This entry determines the biaxial strain in the (0001) plane at which the in-plane stress of TaNbN2 (P-3m1) reaches 9.647 GPa, within 1.000 GPa, using PET-OMAD-S calculations in UPET. The data cover the settings -2.4, -1.2, +1.2 and +2.4 % and no others.

The search begins at +1.2 %, with a result of 6.629 GPa. Given that more stretching needs more tensile stress, and that the present result is too low, the search continues with +2.4 %. The value there is 12.560 GPa. The target of 9.647 GPa lies between the results for the neighbouring settings +1.2 % and +2.4 %, but neither result is within the tolerance. The closest is +2.4 %, with 12.560 GPa. A straight line between the two results reaches the target at about +1.8 %.